For Sr2TiRuO6 (P4/mmm), which biaxial strain in the (001) plane gives a density of 5.83 g/cm³ within 0.01 g/cm³? Calculations with PBEsol in Quantum ESPRESSO 7.5 answer this. The run grid is fixed at -0.5, 0, +0.5 and +1 %. Points between these settings cannot be run.

First run, at 0 %: 5.91 g/cm³. It is known that stretching a crystal usually lowers its density. The value is too high, so +1 % is the next setting. It gives 5.83 g/cm³. This falls within the tolerance, and the search is done.